There are 8 crystals of the CsCl type to choose from. We look for one with a lattice parameter a of 2.9467 Å, within 0.0200 Å. The lattice parameter a is calculated with PBE in Quantum ESPRESSO, one candidate at a time.

The table below lists the candidates with their known mean atomic mass.

\begin{tabular}{lr}
\hline
candidate & mean atomic mass (u) \\
\hline
FeCo & 57.39 \\
ZrRu & 96.15 \\
LiCu & 35.24 \\
TiAu & 122.42 \\
CoAg & 83.40 \\
OsSi & 109.16 \\
LiIn & 60.88 \\
CrSi & 40.04 \\
\hline
\end{tabular}

Among crystals of the CsCl type, a higher mean atomic mass mostly goes with a larger lattice parameter a. This is known from earlier results. It guides the choice of candidates.

The first candidate is LiIn. Its lattice parameter a comes out as 3.3998 Å. The result is above the target. The next candidate should have a lower mean atomic mass. We take LiCu, whose mean atomic mass is 35.24 u. It gives 2.9438 Å. The tolerance is met. We have found the crystal we were looking for.